This section describes a search for the biaxial strain in its plane that brings the mean nearest-neighbour distance of ZrHfSnS6 (single layer) to 2.5715 Å, with a tolerance of 0.0010 Å. All runs use PBE in GPAW. The available settings are limited to -1.2, 0, +1.2 and +2.4 %, and no runs are possible at other values.

The initial setting is +2.4 %, for which the calculation gives 2.5899 Å. The value obtained so far is too high. Since stretching a crystal usually moves its atoms apart, the next run is made with +1.2 %, which gives 2.5804 Å. The last two runs are joined by a straight line, which meets the target at roughly +0.1 %. A run at 0 %, the nearest available setting, yields 2.5711 Å. The search therefore ends, the target of 2.5715 Å having been reached within the tolerance after three runs.

A complete record of the runs is given in the following table, ordered as they were performed.

| strain (%) | mean nearest-neighbour distance (Å) |
|---|---|
| 2.4 | 2.5899 |
| 1.2 | 2.5804 |
| 0 | 2.5711 |